The task is to find, among 12 crystals that contain aluminium, one with a minimum direct gap of 7.32 eV ± 0.20 eV. The candidates are calculated one after another with r2SCAN in VASP. Before these calculations, the structures had been relaxed with a different method, PBE.

The mean atomic mass of each candidate is known beforehand. The values are:

```
candidate	structure	mean atomic mass (u)
AlGa2SbAs2	Cm	73
Y4Sc2AlInN8	Pm	44
Y3Sc2Al2N7	R3m	36
ScAlCu2O4	P-3m1	33
AlCuO2	P6_3/mmc	31
LiAlO2	R-3m	16
Al4C3	R-3m	21
Al6Cd4SO12	I-43m	36
ScAlIn2O6	Cm	40
AlN	rock salt	20
AlInO3	R3c	38
Al3B3PN5	P3m1	18
```

For crystals that contain aluminium, earlier results suggest that a higher mean atomic mass usually comes with a smaller minimum direct gap, so the choice follows that trend.

For AlN, chosen first, the result is 6.14 eV. Since the value falls short of the target, we turn to a crystal with a lower mean atomic mass, LiAlO2 (16 u). Its result is 7.23 eV. This matches the target of 7.32 eV within the tolerance. The crystal sought has been found.